For AlP (zinc blende), the thickness of a film with (110) faces giving an ionisation energy of 6.559 eV within 0.020 eV is located with HSE06@PBE calculations in GPAW 26.7.0. Structures relaxed beforehand with PBE were used. Calculations can be carried out only at 3.9, 7.8, 11.7 and 15.6 Å.

A first run is made at 15.6 Å, giving 6.186 eV. A result below the target was obtained at the very first setting, which lay at one end of the range. Only one direction was therefore left open, and 7.8 Å was run next, giving 6.249 eV. The last step went the right way but not far enough, so 3.9 Å is tried next. It gives 6.557 eV. This result lies within the tolerance of the target value, so no further runs were made.